The biaxial strain in the (110) plane at which LaCuSeO (P4/nmm) reaches a set strain normal to the plane

The target is a strain normal to the plane of 0.8 % for LaCuSeO (P4/nmm), with a tolerance of 0.2 %. The setting varied is the biaxial strain in the (110) plane. Each run uses PBE in VASP 6.6.1. Calculations are available only at -2, -1, +1 and +2 %.

The first run is at -2 %. It gives 1.7 %.

A result that is too high calls for a change of setting. The change is chosen because a crystal that is stretched in a plane usually gets thinner across it. -1 % is taken next. It yields 0.8 %.

The target of 0.8 % is reached within the tolerance. The search ends after two runs.